To find out at which pressure the band gap of Al4Te2SeS (P3m1) equals 0.78 eV within 0.01 eV, a series of PBE+D3(BJ) runs was made in ABINIT 10.8.3. Runs exist for 0, 0.5, 1 and 2 GPa and for no other settings.

We start at 0 GPa, which gives 0.92 eV.

An extreme setting was tried first. The value there is too high. Only one direction is left open. Setting 0.5 GPa is run next. It yields 0.84 eV.

Drawing a straight line through the last two results puts the target near 0.87 GPa. The nearest setting we can use is 1 GPa, with a result of 0.78 eV.

That is within the tolerance, so the search stops here.